### Screening crystals of space group Ibam for a desired volume per atom

The aim is to find, among 9 crystals of space group Ibam, one with a volume per atom of 34.18 Å³ within 0.40 Å³. Candidates are calculated one at a time with PBE in GPAW.

The mean atomic mass is already known for each candidate and is listed below.

| candidate | mean atomic mass (u) |
|---|---|
| Rb2MnTe2 | 96.2 |
| Ba2ZnBi2 | 151.6 |
| Rb2MnSe2 | 76.8 |
| Cs2CoS2 | 77.8 |
| Rb2MnS2 | 58.0 |
| K2ZnTe2 | 79.8 |
| LiGaSe2 | 58.7 |
| K2MnTe2 | 77.7 |
| Sr2HgP2 | 87.6 |

Among crystals of space group Ibam, a higher mean atomic mass has in earlier results mostly gone with a larger volume per atom. The search makes use of this. First, K2MnTe2 is calculated, giving 37.23 Å³. The value lies above the target. The next candidate has a lower mean atomic mass: Rb2MnS2, at 58.0 u, which gives 30.45 Å³. From a straight line through the last two points, a mean atomic mass of about 68.8 u is expected to meet the target. Rb2MnSe2 comes closest at 76.8 u and gives 34.12 Å³. The crystal therefore meets the requirement, and the search stops after three runs.